**Picking one of the crystals that contain nitrogen by its band gap**

This section searches 13 crystals that contain nitrogen for one with a band gap of 1.7 eV. A deviation of 0.1 eV is allowed. Each candidate is calculated separately with HSE06 in VASP. A relaxation with PBE was done first. The calculations here use the resulting structures.

The following table gives the mean atomic mass of each candidate, which is already known.

| candidate | structure | mean atomic mass (u) |
|---|---|---|
| YAl3N4 | Cmmm | 28 |
| ScGa2N3 | P6_3mc | 38 |
| ScAlBN3 | P3m1 | 21 |
| Sc8AlGaN10 | R-3m | 30 |
| AlGaSbN | Pmc2_1 | 58 |
| ScAl2GaB2N6 | Cm | 23 |
| YSc2N3 | Immm | 37 |
| ScN | zinc blende | 29 |
| La2PN | P4/mmm | 81 |
| GaBPN | P3m1 | 31 |
| YBe2N2Cl | P-6m2 | 28 |
| Sc3GaIn2N6 | P31m | 43 |
| Sc8AlGaN10 | P-1 | 30 |

The choice of candidate follows earlier results. For crystals that contain nitrogen, the band gap mostly falls as the mean atomic mass rises.

The first candidate is ScN. Its band gap comes out as 3.6 eV.

The last result is above the target. So I looked for a higher mean atomic mass. AlGaSbN has a mean atomic mass of 58 u and gives 0.0 eV.

I drew a straight line through the last two results. It meets the target at a mean atomic mass of roughly 44 u. Sc3GaIn2N6 is nearest to this, with 43 u, and gives 2.6 eV.

After three runs, no matching crystal was found. The search rule and the earlier results set the expected mean atomic mass between 43 u and 58 u. However, no untried candidate has a mean atomic mass in this interval. The nearest result belongs to Sc3GaIn2N6, with a value of 2.6 eV.